### Matching a target electron affinity within a set of films with (110) faces

Suppose we need a crystal with an electron affinity of 3.21 eV, within 0.10 eV, and we have 14 films with (110) faces to choose from. The electron affinity is calculated with PBEsol in GPAW 26.7.0, one candidate at a time. For each candidate we also know the band gap from previous calculations. These values are collected in the following table.

| candidate | crystal structure | film | band gap (eV) |
|---|---|---|---|
| Mg2CdO3(110) | I4/mmm | 4.4 Å | 1.40 |
| AgCl(110) | rock salt | 9.6 Å | 0.77 |
| RbBr(110) | rock salt | 9.7 Å | 3.83 |
| SrF2(110) | fluorite | 14.3 Å | 5.64 |
| MgSiAs2(110) | I-42d | 8.4 Å | 0.86 |
| MgO(110) | rock salt | 7.4 Å | 1.96 |
| LiTeH(110) | Pmc2_1 | 11.2 Å | 2.22 |
| CdSnAs2(110) | I-42d | 8.7 Å | 0.58 |
| ZnCu2GeSe2S2(110) | Pmn2_1 | 10.0 Å | 1.00 |
| WSnTe2S2(110) | Imm2 | 5.4 Å | 0.54 |
| Cd2As2O7(110) | C2/m | 5.5 Å | 2.10 |
| CuBr(110) | zinc blende | 4.0 Å | 1.44 |
| ZnSe2(110) | Pa-3 | 6.6 Å | 0.75 |
| Sb2AsS2(110) | C2/m | 14.7 Å | 0.23 |

Earlier work on films with (110) faces shows a trend that helps here, since a larger band gap tends to come with a smaller electron affinity. Following this trend, we can pick the next candidate more sensibly.

For LiTeH(110), the first candidate, the result is 2.75 eV. This is too low, so we next try a crystal with a smaller band gap: CuBr(110), whose band gap is 1.44 eV. It gives 3.23 eV. That is close enough to 3.21 eV, which makes this crystal the one we wanted. We needed two runs to find it.